## Maximum zone-centre phonon frequency without LO shift screening across crystals of space group P321

Target: maximum zone-centre phonon frequency without LO shift equal to 629.14 cm⁻¹ within 10.00 cm⁻¹, among 9 crystals of space group P321. Method MACE-MPA-0, code MACE 0.3.16, one candidate per run. The table lists the bulk modulus for each candidate, from previous calculations.

| candidate | bulk modulus (GPa) |
|---|---|
| Ta5Nb5N12 | 284 |
| Ta5NbV2S12 | 101 |
| Ta5V5N12 | 214 |
| NbVN2 | 275 |
| TiNbN2 | 281 |
| Ta5NbFe2S12 | 111 |
| NbMoN2 | 314 |
| Ta5Cr5N12 | 173 |
| Ta5W5N12 | 253 |

Earlier results for crystals of space group P321 show that those with a higher bulk modulus mostly have a higher maximum zone-centre phonon frequency without LO shift. That guides the choice here. First candidate: Ta5NbV2S12, with a maximum zone-centre phonon frequency without LO shift of 384.11 cm⁻¹. The result is too low. Ta5Nb5N12, whose bulk modulus is 284 GPa and so higher, gives 632.53 cm⁻¹. This crystal meets the target within the tolerance. Total: two runs.